### The band gap across crystals that contain gallium and the choice of a candidate

We search 11 crystals that contain gallium for a crystal with a band gap of 1.11 eV, accepting deviations up to 0.06 eV. Each candidate is calculated separately with revPBE in GPAW. The crystal structures were taken from an earlier relaxation with PBE. Already available for every candidate is the mean atomic mass, listed in the following table.

| candidate | structure | mean atomic mass (u) |
|---|---|---|
| K2NaGaP2 | Ibam | 39 |
| GaInTeSe | C2 | 98 |
| AlGaInP3 | P3m1 | 51 |
| GaIn2As3 | P3m1 | 87 |
| GaIn2P3 | P3m1 | 65 |
| Ga6SbAsP4 | Cm | 62 |
| TaGaGeC | R3m | 84 |
| GaIn2Sb3 | P3m1 | 111 |
| GaHgTeSe | C2 | 119 |
| AlGa3O6 | R-3 | 33 |
| GaIn2Bi3 | P3m1 | 154 |

For crystals that contain gallium, earlier results indicate that a higher mean atomic mass mostly comes with a smaller band gap, so the next candidate is picked accordingly. The search starts with GaIn2As3, whose band gap is calculated to be 0.00 eV. To raise the value toward the target, a crystal with a lower mean atomic mass is chosen next: K2NaGaP2, at 39 u, which gives 1.49 eV. By a straight line through the last two results, the target lies near a mean atomic mass of 51 u. AlGaInP3 comes closest among the rest (51 u) and gives 1.12 eV. This crystal thus meets the target within the tolerance, which concludes the search after three runs.